The band gap is to be 0.390 eV, within 0.050 eV, for one of 9 crystals that contain germanium. Candidates are calculated singly with WC, using PySCF. Structural relaxation had been carried out beforehand with PBE. The candidates are listed below with their mean atomic mass, which is known beforehand.

```
candidate     structure  mean atomic mass (u)
CsGeBr3          I4/mcm                    89
Pd2Ir2SiGe         P3m1                   116
Si6GeSn           P-42m                    45
Si3GeC4           P-43m                    26
SiGe        zinc blende                    50
Si7Ge3               Cm                    41
Ge4SnTe4S            Cm                    95
GeSiC2            P-4m2                    31
HfGeO4             Cmmm                    53
```

Earlier results suggest that, for crystals that contain germanium, a higher mean atomic mass usually comes with a smaller band gap, so we choose accordingly.

1. The first candidate is Pd2Ir2SiGe. Its band gap comes out at 0.000 eV.
2. The value is too low. Moving to a lower mean atomic mass, Ge4SnTe4S (95 u) gives 0.361 eV.

The result agrees with the target of 0.390 eV within the tolerance, so this is the crystal sought.